The aim is to find the biaxial strain in the (001) plane at which Al4As3P (Amm2) has a minimum direct gap of 1.325 eV, within 0.010 eV. The minimum direct gap is calculated with LDA in PySCF 2.15.1. Structural relaxation was done separately, with PBE, before these calculations. The available settings are limited to 0, +0.75, +1.5 and +2.25 %.

At 0 %, the first run yields 1.479 eV.

The value from the first run, at the end of the range, is too high. The search therefore continues on the one remaining side with +1.5 %, which yields 1.327 eV.

With this result inside the tolerance, the search is complete after two runs.